Looking for the share of Pt replaced by Ni that gives PdPtSi (Amm2) the wanted formation energy

At which share of Pt replaced by Ni does the formation energy of PdPtSi (Amm2) come to -0.5751 eV/atom, give or take 0.0060 eV/atom? We answer this with PET-OMat-S runs in UPET. The available settings are limited to 0, 33.3, 66.7 and 100 %, and the answer must be sought among these.

The first run, at 100 %, gives -0.5556 eV/atom.

Since the first run already used an extreme setting and its value was too high, the search can only move one way. 66.7 % is next and gives -0.5728 eV/atom. That is within the tolerance, so the search stops here after two runs.